There are 12 point defects in crystals that contain molybdenum. We need one with a change in volume per atom of 2.350 % within 0.200 %. Each candidate is run separately with PET-OMat-S+D3(BJ) in UPET.

The table lists the distance to the site's neighbours for each candidate, from earlier calculations.

```json
[
  {"candidate": "W3MoSe6S2", "crystal structure": "Pm", "defect": "As-doped, cell of 24 atoms", "mean distance to neighbours (Å)": 2.57},
  {"candidate": "WMoSe3S", "crystal structure": "P3m1", "defect": "P-doped, −2% biaxial strain in the (0001) plane, cell of 24 atoms", "mean distance to neighbours (Å)": 2.45},
  {"candidate": "Mo4Te3S5", "crystal structure": "Cm", "defect": "25% Sc", "mean distance to neighbours (Å)": 2.64},
  {"candidate": "Mo3SeS5", "crystal structure": "Cm", "defect": "10% Cl", "mean distance to neighbours (Å)": 2.48},
  {"candidate": "W3MoTe4Se4", "crystal structure": "Pmm2", "defect": "25% Bi", "mean distance to neighbours (Å)": 2.87},
  {"candidate": "WMo3Se3S5", "crystal structure": "Cm", "defect": "Sb-doped, cell of 24 atoms", "mean distance to neighbours (Å)": 2.65},
  {"candidate": "MoSnS4", "crystal structure": "P-6m2", "defect": "Bi-doped, cell of 24 atoms", "mean distance to neighbours (Å)": 2.66},
  {"candidate": "WMo3TeS7", "crystal structure": "P3m1", "defect": "Sb-doped, cell of 36 atoms", "mean distance to neighbours (Å)": 2.82},
  {"candidate": "WMoSe4", "crystal structure": "P-6m2", "defect": "Bi-doped, cell of 24 atoms", "mean distance to neighbours (Å)": 2.80},
  {"candidate": "Mo4TeSeS6", "crystal structure": "P3m1", "defect": "Cl-doped, cell of 36 atoms", "mean distance to neighbours (Å)": 2.51},
  {"candidate": "MoS2", "crystal structure": "R3m", "defect": "12.5% As", "mean distance to neighbours (Å)": 2.56},
  {"candidate": "W3MoTe2Se6", "crystal structure": "Pmm2", "defect": "As-doped, cell of 24 atoms", "mean distance to neighbours (Å)": 2.57}
]
```

The choice follows a trend seen in earlier results. For point defects in crystals that contain molybdenum, those with a larger distance to the site's neighbours mostly have a larger change in volume per atom. Run 1 is Mo3SeS5 with 10% Cl. The change in volume per atom comes out at 0.576 %. The result is below target. We move to a larger distance to the site's neighbours and pick Mo4Te3S5 with 25% Sc (2.64 Å). Result: 2.469 %. That matches the target of 2.350 %. This is the crystal sought.